## LiF (rock salt): pressure required for a given mean nearest-neighbour distance

We look for the pressure at which LiF (rock salt) has a mean nearest-neighbour distance of 1.9894 Å, within 0.0020 Å. The runs use PET-MAD-S 1.6 in UPET. Runs can be carried out at 0, 1.5, 3, 4.5 and 6 GPa and at no other setting.

Starting at 0 GPa gives 2.0027 Å. The last result is too high, and pressure usually brings the atoms closer together. Accordingly, 3 GPa is tried next. It yields 1.9766 Å.

A straight line through the last two runs reaches the target at about 1.5 GPa. The nearest available setting is 1.5 GPa, which gives 1.9890 Å. The tolerance is met, so no further run is needed.